Which of these 8 crystals that contain scandium has an effective electron mass of 0.444 mₑ, within 0.010 mₑ? Each candidate is calculated in turn, with vdW-DF2 in SIESTA. The crystal structures were relaxed beforehand with a different method, PBEsol. Each candidate has a known band gap from earlier work. The values are these:

```json
[
  {"candidate": "ScAl2N3", "structure": "P3m1", "band gap (eV)": 3.021},
  {"candidate": "ScInN2", "structure": "P3m1", "band gap (eV)": 1.239},
  {"candidate": "ScAlIn2O6", "structure": "R3", "band gap (eV)": 3.018},
  {"candidate": "Sc2GaInSi4O14", "structure": "C2", "band gap (eV)": 3.833},
  {"candidate": "ScGaN2", "structure": "P3m1", "band gap (eV)": 1.006},
  {"candidate": "ScAlN2", "structure": "P3m1", "band gap (eV)": 0.667},
  {"candidate": "Sc4AlInN6", "structure": "Cm", "band gap (eV)": 1.058},
  {"candidate": "LuScO3", "structure": "R-3c", "band gap (eV)": 3.141}
]
```

Earlier data on crystals that contain scandium help here. Those with a larger band gap tend to have a larger effective electron mass. So the band gap points to the next candidate.

1. For LuScO3, the first candidate, the calculation gives 0.760 mₑ.
2. The result is above the target. So the next pick is ScGaN2, with a smaller band gap of 1.006 eV. It gives 0.438 mₑ.

That is close enough to 0.444 mₑ. This crystal is the answer.